Here the biaxial strain in the (0001) plane serves as the setting to be tuned. The goal is a band gap of 0.611 eV for GeTe (R3m), within 0.010 eV, as calculated with PBEsol in GPAW. The geometries used here come from an earlier relaxation with r2SCAN. Runs could be carried out at -1.6, -0.8, 0, +0.8 and +1.6 % and at no other setting.

At 0 %, the result is 0.515 eV. The first value falls below the target. A second run at +1.6 % is needed to find the direction, and it gives 0.613 eV. This value is within the tolerance. The search ends after two runs.